# Tuning the mean nearest-neighbour distance of Sc3Al2N5 (R-3m) through the biaxial strain in the (0001) plane

For Sc3Al2N5 (R-3m), we look for the biaxial strain in the (0001) plane that brings the mean nearest-neighbour distance to 2.15 Å, allowing a tolerance of 0.01 Å. Each run is a PET-OMAD-S+D3(BJ) calculation in UPET 0.3.1. Only the following settings can be computed: -1.2, 0, +1.2 and +2.4 %.

We begin at 0 %, which gives 2.12 Å. We know that stretching a crystal usually moves its atoms apart. With the current value too low, this points to +1.2 % as the next setting, and the run there gives 2.13 Å. That step helped, though not enough, so we continue to +2.4 %. The result there is 2.15 Å. The result is within the tolerance of the target value, so no further runs are needed. In total the search took three runs.